### The minimum direct gap of Li3N (P6/mmm) as a function of strain along [0001] under uniaxial stress

The aim is the strain along [0001] under uniaxial stress that brings the minimum direct gap of Li3N (P6/mmm) to 2.38 eV within 0.01 eV. The calculations use HSE06@PBE in GPAW. Structural relaxation had been carried out with PBEsol before the present calculations. Calculations are available only at -1, -0.5, 0, +0.5 and +1 %.

A first run at +0.5 % returns 2.27 eV. The result lies below the target. To establish the direction, a second run at +1 % is needed, and it gives 2.23 eV. A straight line through the two most recent points meets the target near -0.87 %. The run at -1 %, the nearest possible setting, yields 2.38 eV. This result lies within the tolerance, which ends the search after three runs.